# Searching point defects in crystals that contain nitrogen for a crystal with the change in volume per atom I need

Here 15 point defects in crystals that contain nitrogen are screened for a change in volume per atom of 1.887 %, with a tolerance of 0.300 %, by calculating one candidate after the other with PBEsol in Quantum ESPRESSO 7.5. Here are the values of distance to the site's neighbours for the candidates, all from earlier calculations:

| candidate | crystal structure | defect | mean distance to neighbours (Å) |
|---|---|---|---|
| ZrHf2CN2 | I4mm | 25% Ti | 2.2406 |
| Sc5AlN6 | P2/m | S-doped, cell of 24 atoms | 2.3809 |
| TaNb7N8 | Pmm2 | 14.3% V | 2.1381 |
| WMoN2 | P3m1 | In-doped, cell of 32 atoms | 2.2665 |
| YIn3N4 | Pm-3m | 25% C | 2.3686 |
| InN | wurtzite | 25% Cd | 2.1984 |
| GaN | wurtzite | S-doped, −0.75% biaxial strain in the (0001) plane, cell of 36 atoms | 2.2551 |
| AlGa2N3 | Immm | 16.7% C | 2.1028 |
| ScN | rock salt | S-doped, cell of 32 atoms | 2.3981 |
| InAlN2 | Pmn2_1 | 6.25% O | 2.0752 |
| Si3Ge3N8 | Imm2 | In-doped, cell of 28 atoms | 2.1408 |
| Ti2AlN | P6_3/mmc | O-doped, cell of 32 atoms | 2.0869 |
| CdGeN2 | P3m1 | 12.5% C | 1.8416 |
| YGa3N4 | P-43m | Co-doped, cell of 32 atoms | 1.9392 |
| MnN | zinc blende | Co-doped, cell of 32 atoms | 1.8612 |

Earlier results for point defects in crystals that contain nitrogen show that those with a larger distance to the site's neighbours mostly have a larger change in volume per atom, which helps guide the choice of the next candidate. Starting with Co-doped MnN, the calculation gives 0.026 %. As the result lies below the target, the search continues with Co-doped YGa3N4, where the distance to the site's neighbours is larger at 1.9392 Å, and obtains -3.257 %. This is a step away from the target for Co-doped YGa3N4, which the rule of thumb did not predict, so the distance to the site's neighbours is not the whole story. The search continues with the remaining candidates. Being too low, this calls for a candidate with a distance to the site's neighbours that is larger. YIn3N4 with 25% C, at 2.3686 Å, gives 1.909 %. That matches the target of 1.887 %, and the search ends after three runs.